We determine the pressure at which the effective electron mass of LiI (rock salt) reaches 0.296 mₑ within 0.010 mₑ, using PBE calculations in Quantum ESPRESSO 7.5. Calculations are available only at the following settings: 0, 1.5, 3 and 6 GPa.

The first run, at 6 GPa, gives 0.568 mₑ. With the first result, obtained at the end of the range, exceeding the target, the remaining candidates all lie on one side. 1.5 GPa follows and yields 0.558 mₑ. The step went the right way but fell short. A run further on, at 0 GPa, yields 0.290 mₑ. The target of 0.296 mₑ is thus reached within tolerance after three runs. An interpolated value of about 0.03 GPa corresponds to exactly 0.296 mₑ.